Setting the biaxial strain in the (001) plane to reach a wanted strain normal to the plane for ZrTi3Si3Ge (Pm)

Here is a search problem. For ZrTi3Si3Ge (Pm), at which biaxial strain in the (001) plane does the strain normal to the plane come to 0.7 % within 0.1 %? The runs use PBE in SIESTA. Keep in mind that results can be obtained for -1.6, -0.8, +0.8 and +1.6 % only, so those are the settings we can check.

Our first try is at -1.6 %, and it comes out at 1.5 %. With the result too high, we use a piece of physics: a crystal that is stretched in a plane usually gets thinner across it. That puts the next setting at +0.8 %, and the calculation gives -0.7 %. From the last two results, a straight line suggests about -0.73 %. So we try -0.8 %, the nearest available setting. The result is 0.7 %. The result falls within the tolerance, so the search is finished after three runs.